## Adjusting the biaxial strain in the (100) plane to set the density of Zr3Hf3Al2N2 (Amm2)

The question here is at which biaxial strain in the (100) plane the density of Zr3Hf3Al2N2 (Amm2) reaches 8.58 g/cm³, within 0.02 g/cm³. We answer it with PBEsol calculations in VASP. Only the settings 0, +1.2, +2.4 and +3.6 % can be computed, and the search is restricted to these values.

We start at 0 % and obtain 8.86 g/cm³. The result so far is too high, and stretching a crystal usually lowers its density. On that basis the search continues with +2.4 %, which returns 8.58 g/cm³. This is within the tolerance, so the search ends here.